Our aim was to locate the biaxial strain in the (001) plane at which Ga3TeSe2 (Cm) has a mean nearest-neighbour distance of 2.477 Å, allowing a deviation of 0.001 Å, and we did this through a series of PBE+D3(BJ) calculations in VASP 6.6.1. The set of settings we were able to run comprises -3.6, -2.4, -1.2 and 0 % and nothing else.

A first run at -3.6 % yielded 2.469 Å. Since stretching a crystal usually moves its atoms apart, and the value found so far was too low, the search shifted to -1.2 %, where the result was 2.484 Å. Drawing a straight line through the two most recent results puts the target near -2.3 %. We therefore chose -2.4 %, which is as close as the settings allow, and found 2.477 Å. The result matches the target of 2.477 Å within the tolerance, and with three runs made the search was finished.